Finding the biaxial strain in the (110) plane at which BaSnO3 (cubic perovskite) reaches a given band gap

At what biaxial strain in the (110) plane does the band gap of BaSnO3 (cubic perovskite) reach 0.63 eV, to within 0.03 eV? We answer this with calculations using PBEsol in SIESTA. Only the settings -2.4, -1.2, 0 and +2.4 % are open to calculation, so the search proceeds over this list alone.

Starting at 0 %, we find 0.29 eV.

The result falls short of the target. To learn which way to go, we add a run at −2.4 %, which yields 0.64 eV.

The result lies within the tolerance, and the search for 0.63 eV is complete after two runs.

Interpolation between the calculated points puts the setting for exactly 0.63 eV at roughly −2.33 %.